The task: find the biaxial strain in the (001) plane at which Si4GeC3 (P-43m) has a density of 3.52 g/cm³, give or take 0.01 g/cm³. Each trial is a PBEsol calculation run in VASP. For this exercise, a calculation can be done at 0, +1, +2 and +3 %, but not in between or beyond these values.

As a starting point we take 0 %, which gives 3.64 g/cm³. So far the result is too high. Here it helps that stretching a crystal usually lowers its density. Following that, we move to +2 %, which gives 3.56 g/cm³.

A straight line through the last two runs reaches the target at about +3.0 %. The nearest available setting is +3 %, and it gives 3.51 g/cm³. That is close enough to the target of 3.52 g/cm³, and we can stop.

For reference, here are all the runs from this exercise, in the order they were carried out.

```
strain (%)	density (g/cm³)
0	3.64
2	3.56
3	3.51
```